**A search among crystals that contain hafnium for a chosen effective hole mass**

Calculations in CP2K with PBE give the effective hole mass of one candidate at a time. The search covers 13 crystals that contain hafnium. The target is 2.305 mₑ, within 0.100 mₑ. Below is the band gap of each candidate, taken from earlier calculations.

```
candidate,band gap (eV)
Hf2GeSnO8 (Cmm2),2.189
ZrHfS4 (I4_1/a),1.050
Ba2ZrHf2TiPb2O12 (Fmmm),2.685
HfCu2HgS4 (I-42m),0.512
HfSi2Ge2Sn3O16 (Pmm2),1.161
ZrHfSi2S8 (I-4m2),1.428
HfZn2SnO6 (R3),2.479
Hf2TiSiO8 (I-4m2),3.602
SrHfAl6O12 (C2),3.389
Zr2HfTiO8 (Immm),2.453
Hf2SiSnO8 (I-4m2),3.405
HfSi4C5 (I-4),1.881
HfCd2SnO6 (R3),1.810
```

The choice is guided by earlier results. In crystals that contain hafnium, a larger band gap mostly comes with a larger effective hole mass. For Hf2GeSnO8, the first candidate, the calculation gives 1.884 mₑ. Too low. We move to a larger band gap and pick HfZn2SnO6 (2.479 eV). The result is 3.252 mₑ. By a straight line through the last two points, the target needs a band gap near 2.278 eV. Zr2HfTiO8 is closest, at 2.453 eV, and gives 2.026 mₑ. Summary of the search: three runs in total, and no crystal found. Judging by the results and the guiding rule, the wanted band gap lies between 2.453 eV and 2.479 eV. No untried candidate has a value in this interval. Nearest was Zr2HfTiO8, with 2.026 mₑ.